The target is a minimum direct gap of 5.38 eV ± 0.01 eV for Li2TaNbO6 (R3). The required biaxial strain in the (11-20) plane is found from HSE06@PBE runs in GPAW. The underlying crystal structures were obtained by relaxation with PBE. The accessible settings are restricted to 0, +0.5, +1 and +1.5 %.

We begin at 0 % and obtain 5.48 eV. The opening run at an extreme setting came out too high, which leaves settings on one side only. At +0.5 %, the value is 5.44 eV. The last step did not go far enough. The next run, at +1 %, gives 5.41 eV. Linear estimation puts the target at about +1.50 %. The nearest setting available is +1.5 %, giving 5.38 eV. This is within tolerance of the target, and no further runs are needed.